The mean nearest-neighbour distance of NbFeO4 (P2/c) depends on the biaxial strain in the (001) plane. The aim is a value of 1.966 Å, within 0.001 Å. The runs use MACE-MPA-0 in MACE. Calculations are available only at -2, -1, 0, +1 and +2 %.

The search starts at 0 %. The result is 1.960 Å. A result that is too low calls for a change of setting. The change is chosen because stretching a crystal usually moves its atoms apart. +2 % is taken next. It yields 1.966 Å. This value is close enough to the target. The search is complete.